Among 8 crystals with the rock-salt structure that contain selenium, the task is to find a crystal whose maximum zone-centre phonon frequency without LO shift is 239.6 cm⁻¹ to within 5.0 cm⁻¹. The maximum zone-centre phonon frequency without LO shift is calculated with r2SCAN, in the unnamed plane-wave code, candidate by candidate.

Earlier calculations give the following bulk modulus for each candidate.

<table>
<tr><th>candidate</th><th>bulk modulus (GPa)</th></tr>
<tr><td>MgSe</td><td>66.26</td></tr>
<tr><td>BaSe</td><td>38.70</td></tr>
<tr><td>LaSe</td><td>73.00</td></tr>
<tr><td>YSe</td><td>84.48</td></tr>
<tr><td>PbSe</td><td>51.54</td></tr>
<tr><td>ScSe</td><td>88.47</td></tr>
<tr><td>ThSe</td><td>106.63</td></tr>
<tr><td>InSe</td><td>57.76</td></tr>
</table>

Among crystals with the rock-salt structure that contain selenium, a higher bulk modulus has mostly gone with a higher maximum zone-centre phonon frequency without LO shift in earlier results. The choice follows this.

The first candidate is LaSe, with a maximum zone-centre phonon frequency without LO shift of 180.1 cm⁻¹. Below target. Next is ScSe, whose bulk modulus is higher, at 88.47 GPa. It returns 237.6 cm⁻¹. This crystal is the one sought, and the search ends.